We want to find the biaxial strain in its plane at which the film height of GeSb2Te4 (single layer) reaches 10.94 Å, within 0.01 Å. To answer this, we run PBE calculations in GPAW 26.7.0. The settings open to us are limited to 0, +1, +2 and +3 %, so only these can be considered.

A first run at 0 % gives a value of 11.13 Å.

Too high at the first, end-of-range setting. That leaves settings on one side only. The next, +1 %, gives 11.03 Å.

A linear estimate from the last two runs points to about +1.9 %. The nearest setting we can use is +2 %, and it gives 10.94 Å.

This value is close enough to the target, so the search is finished.